### Which of the crystals of space group R3 has the wanted band gap

The task is to find, among 10 crystals of space group R3, one whose band gap is 0.9 eV within 0.1 eV. The band gap comes from PBE+D3(BJ) calculations in CP2K, run for one candidate at a time.

The volume per atom of each candidate is already known from earlier calculations:

| candidate | volume per atom (Å³) |
|---|---|
| MgCdSn2O6 | 12.54 |
| MgZnSn2O6 | 11.76 |
| AlGa2InSe6 | 22.38 |
| AlGaIn2Se6 | 23.42 |
| ZnCdSn2O6 | 12.61 |
| LuAl2GaO6 | 10.08 |
| AlGa2InS6 | 18.79 |
| Ca3SiGe5 | 22.75 |
| Sn3Se5S | 25.26 |
| MgZnCd2Sn4O12 | 12.57 |

In earlier results for crystals of space group R3, the volume per atom and the band gap mostly move in opposite directions. A larger volume per atom therefore points to a smaller band gap, and that guides the choice.

For Sn3Se5S, the first candidate, the result is 0.3 eV. That is too low, so the next pick has a smaller volume per atom: AlGa2InSe6, with 22.38 Å³. It gives 0.0 eV. AlGa2InSe6 broke the rule of thumb and moved the result away from the target, so more than the volume per atom is involved. The search continues. To bring the value up, the next candidate has a smaller volume per atom: AlGa2InS6 (18.79 Å³). The result is 0.9 eV. That result is within the tolerance of the target, so this is the crystal the search was after.